Worked exercise: setting the density of Cs2AgSbI6 (P4/mmm) through the pressure

For Cs2AgSbI6 (P4/mmm), the question was which pressure would bring the density to 5.664 g/cm³, within 0.060 g/cm³. Runs with PBE in Quantum ESPRESSO were made to settle it. Calculations were limited to the settings 0, 2, 4 and 6 GPa.

We began at 0 GPa and obtained 4.579 g/cm³. At this stage the value was too low. It is known that pressure raises the density. The search therefore continued with 4 GPa, and the result was 5.424 g/cm³.

According to a straight line through the two latest points, the target lay near 5.1 GPa. A run at 6 GPa, as close to this as possible, gave 5.699 g/cm³. This was within the tolerance of the target, and the search ended after three runs.